# How the pressure controls the lattice parameter b of LuScSi2O7 (C2)

Using PBEsol in GPAW 26.7.0, we look for the pressure that brings the lattice parameter b of LuScSi2O7 (C2) to 8.5928 Å, within 0.0100 Å. Now, runs can be done at 0, 2, 4 and 8 GPa, but not at any other setting.

Beginning at 0 GPa, the result is 8.6439 Å. The value so far is too high, and since pressure usually shortens the lattice parameters, the next setting to try is 4 GPa, which gives 8.5278 Å. Drawing a straight line through the last two points puts the target near 1.8 GPa, so we go to 2 GPa, the closest available setting, and get 8.5875 Å. So we have hit the target of 8.5928 Å within the tolerance, and it took three runs in total.